Question: at which biaxial strain in the (110) plane does the strain normal to the plane of Sr3HfTi2O9 (P4/mmm) reach -0.5 %, within 0.1 %? Answered by calculations with r2SCAN in VASP 6.6.1. Runs can be made only at -1.6, -0.8, +0.8 and +1.6 %.

Starting at +1.6 %: -1.0 %. The value so far is too low. Since a crystal that is stretched in a plane usually gets thinner across it, the next setting is -0.8 %, on the side this indicates. It gives 0.5 %.

The linear estimate is about +0.80 %, and the nearest setting available is +0.8 %. It gives -0.5 %. That meets the target of -0.5 % within the tolerance, so no further run is needed.